### Target volume per atom of Li2MnCoP2 (P-4m2): search over biaxial strain in the (001) plane

Sought: the biaxial strain in the (001) plane that gives Li2MnCoP2 (P-4m2) a volume per atom of 13.52 Å³, within 0.02 Å³. All runs were made with PBE in the unnamed code. No settings other than -1, -0.5, 0, +0.5 and +1 % were considered in the calculations.

A first run is made at +1 %. It gives 13.63 Å³. The next run used 0 %, which gave 13.46 Å³. This setting was chosen on the side indicated by physics, since stretching a crystal usually gives it more volume and the preceding value was too high.

By a linear estimate from the last two runs, the target lies at about +0.35 %. The run is made at the nearest available setting, +0.5 %, and gives 13.55 Å³. Between the neighbouring settings 0 % and +0.5 % the result passes through the target 13.52 Å³, but neither setting gives a value within the tolerance. A straight line through the two results meets the target at about +0.33 %. The closer setting is +0.5 %, with 13.55 Å³.